For CoSi (P2_13), the strain along [001] under uniaxial stress is adjusted until the calculated density lies within 0.004 g/cm³ of 6.622 g/cm³. All runs use PBE in VASP. Only the settings -1, 0, +1 and +2 % can be computed.

Starting at 0 %, the result is 6.652 g/cm³. The setting +1 % is chosen next, since the value so far is too high and stretching a crystal usually lowers its density. The calculation at +1 % gives 6.623 g/cm³. The deviation from 6.622 g/cm³ is within the tolerance. The search is complete after two runs.